# A target shear modulus among crystals that contain oxygen

This search runs through 15 crystals that contain oxygen, one calculation at a time, until one has a shear modulus of 17 GPa, within 3 GPa. All calculations use MACE-MPA-0 in MACE 0.3.16. The table below gives the formation energy for each candidate, taken from earlier calculations.

| candidate | structure | formation energy (eV/atom) |
|---|---|---|
| ThSiO4 | I4_1/amd | −3.5410 |
| Sr2OsGeO6 | Fm-3m | −2.0492 |
| LaSc2BO6 | R32 | −3.1355 |
| BaCaNb2O6 | P4/mmm | −2.8582 |
| LuYSc2O6 | R3 | −3.6928 |
| Sr3HfTi2O9 | P-3m1 | −3.3659 |
| ZrHf3O8 | Cmmm | −3.6068 |
| Ba2Li2Mg2O5 | P-3m1 | −2.2570 |
| Ba3ZnO | Pm-3m | −1.0511 |
| ZrHgSeO2 | P4/mmm | −1.7476 |
| SrLi2TaNbO7 | P4/nmm | −2.8637 |
| LiCuAg6O4 | I222 | −0.4385 |
| TaSeO | Cmmm | −1.5742 |
| ZnBi2O6 | Pmn2_1 | −1.0039 |
| Sc2TiSiO7 | Cm | −3.3869 |

Among crystals that contain oxygen, a higher formation energy has mostly gone together with a lower shear modulus in earlier results, and the search makes use of this.

The first candidate is Sr3HfTi2O9, whose shear modulus comes out at 101 GPa.

Too high, so we move to a higher formation energy. The choice is ZnBi2O6, whose formation energy is −1.0039 eV/atom, and its result is 42 GPa.

To bring the value down toward the target, we take LiCuAg6O4, with a higher formation energy of −0.4385 eV/atom. Its result is 19 GPa.

This result is within the tolerance, and so this crystal is the answer to the search.